Using PBEsol in Quantum ESPRESSO, I vary the biaxial strain in the (0001) plane until the strain normal to the plane of ZnSiN2 (R-3m) is 0.28 % to within 0.06 %. For this, I am restricted to runs at -1.6, -0.8, +0.8 and +1.6 %.

Run 1 at +0.8 %: -0.32 %.

The current value is too low, and a crystal that is stretched in a plane usually gets thinner across it. That points me to -1.6 %, which came out at 0.64 %.

By a straight line through the last two results, the target lies at about -0.70 %. I ran the nearest setting, -0.8 %, and got 0.32 %.

That matches 0.28 % within tolerance. Done.

The table below collects the runs from this entry in the order I ran them.

<table>
<tr><th>strain (%)</th><th>normal strain (%)</th></tr>
<tr><td>0.8</td><td>-0.32</td></tr>
<tr><td>-1.6</td><td>0.64</td></tr>
<tr><td>-0.8</td><td>0.32</td></tr>
</table>